At which biaxial strain in the (001) plane does the band gap of ZrHfO4 (I-4m2) reach 5.470 eV, within 0.030 eV? We answer this with G0W0@PBE calculations in VASP. The crystal structures were relaxed beforehand with PBEsol. The choice of setting is limited to -1.5, 0, +1.5 and +3 %.

A first calculation at 0 % yields 5.900 eV. The value is above the target. To find the direction, we run at +1.5 % and get 5.692 eV.

A linear estimate from the last two runs puts the target near +3.1 %. We run at +3 %, the closest setting, and get 5.473 eV. This is within the tolerance, so the search ends.